### The search for a given change in volume per atom among point defects in crystals that contain oxygen

Which of 16 point defects in crystals that contain oxygen has a change in volume per atom of 3.689 %, within a tolerance of 0.400 %? To answer this, the change in volume per atom of individual candidates is calculated in turn with PBEsol in the unnamed plane-wave code.

Previous calculations have established the distance to the site's neighbours of each candidate. The table below presents these values.

```
candidate    crystal structure                      defect  mean distance to neighbours (Å)
Ga4SiSnO10                Amm2                     3.33% N                             1.93
Ba2LaNbO6                 C2/m                    16.7% Sn                             2.08
MgZn6CdO8                   Cm                    16.7% Al                             1.82
MgCo3O4                   P2/m  Al-doped, cell of 32 atoms                             1.93
NbVO4                     Imm2                     6.25% N                             1.79
K3NbO8                   I-42m   N-doped, cell of 24 atoms                             1.36
MgSnO2                  P2_1/m  Sb-doped, cell of 32 atoms                             2.10
SrTiO3                  I4/mcm  Si-doped, cell of 40 atoms                             2.34
TaInO4                    P2/c                     3.12% P                             2.43
MoBi6O12                   R-3  Se-doped, cell of 38 atoms                             2.73
BaZrO3        cubic perovskite                     16.7% P                             2.60
LaAsO4                  I4_1/a   P-doped, cell of 60 atoms                             1.56
Sr2TaAlO6                Fm-3m   S-doped, cell of 40 atoms                             2.23
Ba4LaRu3O12               C2/m  Mn-doped, cell of 40 atoms                             1.93
K2Ge2Pb2O7                 P-3  Cs-doped, cell of 39 atoms                             3.04
Ta3NbO10                  Amm2  As-doped, cell of 28 atoms                             2.61
```

For point defects in crystals that contain oxygen, previous results suggest that the distance to the site's neighbours and the change in volume per atom tend to rise together: those with a larger distance to the site's neighbours mostly have a larger change in volume per atom. This serves as a guide in the present search.

Starting with NbVO4 with 6.25% N, the calculated change in volume per atom is −0.433 %.

This value is too low, so a crystal with a larger distance to the site's neighbours is considered next: Si-doped SrTiO3, whose distance to the site's neighbours is 2.34 Å. It gives 4.965 %.

A straight line through the last two results places the target at a distance to the site's neighbours of about 2.21 Å. Of the remaining candidates, S-doped Sr2TaAlO6 comes nearest, with 2.23 Å, and it gives 3.675 %.

This crystal is therefore the one that was sought, and the search ends after three runs.